At which pressure does the lattice parameter c of Ba2SrZr2SnO9 (P3m1) equal 7.1034 Å, within 0.0090 Å? Rigid-ion Morse calculations in LAMMPS 22 Jul 2025 are used to answer this. Runs are available at 0, 4, 8, 12 and 16 GPa and at no intermediate or further settings.

The first run, at 0 GPa, gives 7.1999 Å. The result so far is too high. Since pressure usually shortens the lattice parameters, the next run used 8 GPa, which gave 7.0986 Å. Since this is close enough to 7.1034 Å, the search is complete. The interpolated setting that gives exactly 7.1034 Å is about 7.62 GPa.